At which biaxial strain in the (100) plane does the minimum direct gap of HfWO5 (Pmn2_1) come to 1.30 eV, within 0.02 eV? Calculations with r2SCAN in VASP answer this. Calculations can be run only at the following settings: -1, 0, +1 and +2 %.

We start at +2 %, which gives 1.36 eV. The starting setting sat at the edge of what is available, and the value it produced is too high. That leaves only settings on one side. Running +1 % next gives 1.33 eV.

From the last two runs, a linear estimate places the target near 0.0 %. The run at 0 %, the nearest available setting, gives 1.25 eV. Since 0 % and +1 % are adjacent settings and their results enclose 1.30 eV without meeting the tolerance, no setting satisfies the search. The nearest result, 1.33 eV, belongs to +1 %. Linear interpolation between the two results suggests about +0.6 % for 1.30 eV.